The volume per atom of SrRuO3 (I4/mcm) is to be brought to 12.528 Å³, within 0.020 Å³, by choosing the biaxial strain in the (100) plane. Each run is an r2SCAN calculation in VASP. We may carry out runs at -1.2, 0, +1.2 and +2.4 % and at no intermediate or additional settings.

Starting at -1.2 %, the calculation gives 12.035 Å³. The value so far is too low. Since stretching a crystal usually gives it more volume, the next setting to try is 0 %, which gives 12.189 Å³. A straight line through the two latest results meets the target near +2.6 %, so the next run is at +2.4 %: 12.518 Å³. This is within the tolerance of the target, so the search ends here.